Which of 11 crystals that contain cadmium has a formation energy of −0.4143 eV/atom, within 0.0400 eV/atom? The formation energy is calculated for one candidate at a time, with PBEsol in GPAW 26.7.0.

For every candidate, the mean atomic mass is known in advance:

| candidate | mean atomic mass (u) |
|---|---|
| TaCdO3 (cubic perovskite) | 68.27 |
| MgCd2SeS2 (Imm2) | 65.37 |
| MgZn7Cd2Te10 (Pm) | 99.14 |
| CdCuCl4 (I-4) | 52.96 |
| ZnCd3SeS3 (P3m1) | 72.22 |
| MgZnCd2O4 (Amm2) | 47.31 |
| ZnCd2Te2Se (Imm2) | 104.06 |
| Cd8SeS7 (P3m1) | 75.17 |
| Cd3TeSe2 (P6_3mc) | 103.80 |
| ZnCdSnO3 (Pmm2) | 57.42 |
| Cd3PbTe4 (Amm2) | 131.85 |

A rule from earlier results applies to crystals that contain cadmium. Those with a higher mean atomic mass mostly have a higher formation energy. So the mean atomic mass guides the choice.

1. The search begins with ZnCdSnO3. It gives −1.1003 eV/atom.
2. That is too low. So a crystal with a higher mean atomic mass comes next: MgZn7Cd2Te10, whose mean atomic mass is 99.14 u. It gives −0.4218 eV/atom.

That is close enough to −0.4143 eV/atom. The search ends after two runs.